Here we search 14 crystals of space group P4/mmm that contain oxygen for a mean nearest-neighbour distance of 2.1441 Å, to within 0.0060 Å. Each candidate is calculated in turn with SevenNet-0+D3(BJ), using SevenNet. Already known for all candidates is the mean atomic mass, listed below.

```
candidate  mean atomic mass (u)
SrTi2SnO6                 39.81
BaSrHf2O6                 67.79
KLaHf2O6                  63.10
TiAl2PbO6                 40.50
Sr2TaInO6                 56.70
Ba2ScNbO6                 50.85
Ca2ScTaO6                 40.21
KLaTi2O6                  36.97
BaHfSO2                   75.98
CaSn2PbO6                 58.07
CaZr2PbO6                 52.57
SrCaTi2O6                 31.94
CaHf2PbO6                 70.03
NaHf2BiO6                 68.49
```

The choice is guided by a trend seen earlier for crystals of space group P4/mmm that contain oxygen: those with a higher mean atomic mass tend to have a larger mean nearest-neighbour distance.

Candidate one is KLaHf2O6, and it gives 2.2095 Å. The result is above the target. Moving to a lower mean atomic mass, we try Ba2ScNbO6 (50.85 u), which gives 2.1898 Å. Too high, so the next pick has a lower mean atomic mass. That is TiAl2PbO6, at 40.50 u, and it comes out at 1.9746 Å. Result: no crystal found. The expected mean atomic mass is somewhere between 40.50 u and 50.85 u, going by the data so far and the rule used to pick candidates. No untried candidate lies in that interval. For reference, the closest value came from Ba2ScNbO6: 2.1898 Å.